At what biaxial strain in the (0001) plane does the band gap of Al2GaInN4 (P3m1) come to 1.240 eV (within 0.007 eV)? To find out, we ran WC calculations in SIESTA. The crystal structures had been relaxed with PBE before these calculations. Only a fixed set of settings is available for runs, namely -2, -1, 0, +1 and +2 %.

Our first run is at 0 %, with a result of 1.204 eV. That is too low, and from one run we cannot tell which way to go, so the second run is at +1 %. It gives 1.236 eV. With that, the result is inside the tolerance and no further runs are needed.